## The search for a specified change in volume per atom among sulfur-doped crystals

The task is to find, among 13 sulfur-doped crystals, a crystal whose change in volume per atom is -1.3 %, with a tolerance of 0.2 %. Each candidate is calculated in turn using PBE in VASP.

The following table shows the distance to the site's neighbours of the candidates, as found in earlier calculations.

| candidate | crystal structure | defect | mean distance to neighbours (Å) |
|---|---|---|---|
| Ga4Sb3As | R3m | S-doped, cell of 32 atoms | 2.591 |
| AlInSbP | R3m | S-doped, cell of 28 atoms | 2.588 |
| BaSiN2 | Cmce | S-doped, cell of 32 atoms | 2.228 |
| AlBP2 | Pm | S-doped, cell of 24 atoms | 2.376 |
| ScNbB4 | Pmmm | S-doped, cell of 24 atoms | 1.984 |
| Al3InAs3P | R3m | S-doped, cell of 48 atoms | 2.489 |
| InBP2 | R3m | S-doped, −1% biaxial strain in the (0001) plane, cell of 28 atoms | 2.451 |
| Ga2InAsP2 | I-4m2 | S-doped, cell of 30 atoms | 2.506 |
| In4As3P | P-42m | S-doped, +1.6% biaxial strain in the (001) plane, cell of 32 atoms | 2.721 |
| CdSnSbP | R3m | S-doped, cell of 28 atoms | 2.686 |
| Nb4N3 | I4/mmm | S-doped, cell of 35 atoms | 2.408 |
| MgSnN2 | P-6m2 | S-doped, cell of 32 atoms | 2.440 |
| Al3InAs2P2 | Pm | S-doped, +2.4% biaxial strain in the (001) plane, cell of 32 atoms | 2.559 |

For sulfur-doped crystals, previous results indicate that the change in volume per atom is mostly smaller where the distance to the site's neighbours is larger. The search makes use of this when choosing the next crystal.

The first candidate is S-doped InBP2, whose change in volume per atom comes out as -0.1 %. The result is above the target. We therefore move to a larger distance to the site's neighbours and take S-doped AlInSbP (2.588 Å), which gives -2.1 %. Assuming a straight line through the last two results gives an estimated distance to the site's neighbours of 2.533 Å. Of the candidates still open, S-doped Al3InAs2P2, with 2.559 Å, is closest. It gives -0.4 %. This brings the search to a close after three runs. The target was -1.3 %, and the results indicate that the wanted crystal should have a distance to the site's neighbours between 2.559 Å and 2.588 Å. Since no untried candidate lies between these values, nothing further is computed. The best approach came from S-doped AlInSbP, at -2.1 %.